Which of 8 oxygen-doped crystals had a maximum gap near the Fermi level of 0.6 eV, within 0.1 eV? We calculated one candidate after another with r2SCAN+D3(BJ) in the unnamed code. From earlier calculations, the candidates had the following values of change in volume per atom:

| candidate | crystal structure | defect | change in volume (%) |
|---|---|---|---|
| Y2Sc2InN5 | C2/m | O-doped, cell of 30 atoms | -0.3 |
| InSbS | C2/m | O-doped, cell of 36 atoms | -0.9 |
| ScN | P6_3/mmc | O-doped, cell of 32 atoms | -0.3 |
| Cu2ZnSnS4 | I-4 | O-doped, cell of 32 atoms | -1.7 |
| SbI3Cl8 | P-1 | O-doped, cell of 36 atoms | -1.6 |
| Ga3AlN4 | P3m1 | O-doped, cell of 32 atoms | 1.2 |
| Si2GeN4 | Imma | O-doped, cell of 28 atoms | 1.0 |
| ScAlGa2In2N6 | Cm | O-doped, cell of 36 atoms | 0.6 |

In earlier results for oxygen-doped crystals, the maximum gap near the Fermi level was mostly larger when the change in volume per atom was larger. The candidates were chosen with this in mind.

The maximum gap near the Fermi level of O-doped Si2GeN4, the first candidate, was 2.4 eV. Too high: the next choice was O-doped Cu2ZnSnS4, whose change in volume per atom was smaller at -1.7 %. The result was 0.4 eV. Following a straight line through the last two points to a change in volume per atom of about -1.4 %, we chose O-doped SbI3Cl8 (-1.6 %). The result was 0.8 eV. The results from three runs and the search rule narrowed the change in volume per atom of the wanted crystal to between -1.7 % and -1.6 %. No untried candidate fell inside those bounds, so the search ended without a find. The closest value obtained was 0.4 eV, for O-doped Cu2ZnSnS4.